### Biaxial strain in the (010) plane and the mean nearest-neighbour distance of Zn4S3O (Cm)

The aim was to find the biaxial strain in the (010) plane at which the mean nearest-neighbour distance of Zn4S3O (Cm) reached 2.1398 Å, within 0.0020 Å. Each run was a PET-OMAD-S calculation in UPET 0.3.1. No runs were possible at settings other than -2.4, -1.2, 0, +1.2 and +2.4 %.

The first calculation was done at 0 % and gave 2.1500 Å. At this point the result was too high. It is known that stretching a crystal usually moves its atoms apart, so the search moved to -2.4 %. This gave 2.1340 Å.

The straight line through the two latest points met the target at about -1.5 %. At -1.2 %, the nearest available setting, the result was 2.1410 Å. This met the target within the tolerance. In all, three runs were made.